Search among crystals of space group Amm2 by band gap

Calculations with PBE+D3(BJ) in CP2K 2026.2 are made, candidate by candidate, to find which of 12 crystals of space group Amm2 reaches a band gap of 0.53 eV within 0.05 eV.

Earlier calculations give the formation energy of every candidate, as listed in the following table.

```
candidate    formation energy (eV/atom)
GaIn3P4                          -0.233
Al3B3As2N4                       -0.327
AlB2As3                           0.630
Au2IBr                           -0.124
AlB2N3                           -0.705
SrCa3Zn2As4                      -0.768
Al4AsP3                          -0.559
SrCa3Zn2P4                       -0.822
GaB5P2N4                         -0.312
GeSn4C3                           0.859
Al4Sb3As                         -0.160
AlB2P3                            0.317
```

Among crystals of space group Amm2, a higher formation energy has mostly gone with a smaller band gap in earlier results. The choice of candidate is guided by this.

The band gap of AlB2P3, taken first, comes out as 0.00 eV.

As the last value lies below the target, Au2IBr, with a lower formation energy of -0.124 eV/atom, follows. It yields 0.00 eV.

With the result too low, Al4AsP3 is calculated next, as its formation energy of -0.559 eV/atom is lower. The value obtained is 1.36 eV.

A linear estimate from the last two results places the target at a formation energy near -0.294 eV/atom. The closest remaining candidate is GaB5P2N4, at -0.312 eV/atom, which yields 0.98 eV.

By linear estimate, the target corresponds to a formation energy of about -0.020 eV/atom. The next candidate is therefore Al4Sb3As, whose formation energy is -0.160 eV/atom. It gives 0.51 eV.

This is the crystal that was looked for. The search is concluded after five runs.